# Identifying a crystal of suitable mean nearest-neighbour distance among crystals of space group Pmmm that contain sulfur

Among 13 crystals of space group Pmmm that contain sulfur, the aim is to find one whose mean nearest-neighbour distance equals 2.47 Å to within 0.03 Å. Candidates are calculated one after another with PET-OMat-S in UPET.

The following table gives the known mean atomic mass of every candidate.

```
candidate    mean atomic mass (u)
LiSbS2                       48.2
ZnSnS2                       62.1
Sn3PbTeSe2S                 110.1
Ba2Hf2SO5                    74.4
Ta2NbVS8                     63.5
Pb2TeS                      143.5
Sn2Pb2TeS3                  109.4
Cd2Sn2TeS3                   85.8
Pb4SeS3                     125.5
AgSbS2                       73.4
Ge4TeSe2S                    76.0
Pb4Te2SeS                   149.4
Ge2Sn2TeS3                   75.8
```

Earlier results for crystals of space group Pmmm that contain sulfur show that those with a higher mean atomic mass mostly have a larger mean nearest-neighbour distance. This guides the choice of candidates.

The first candidate is Sn2Pb2TeS3, with a mean nearest-neighbour distance of 2.99 Å. This result is too high, so the next candidate has a lower mean atomic mass: LiSbS2, with 48.2 u. It gives 2.49 Å. This crystal matches the target 2.47 Å, so the search stops here after two runs.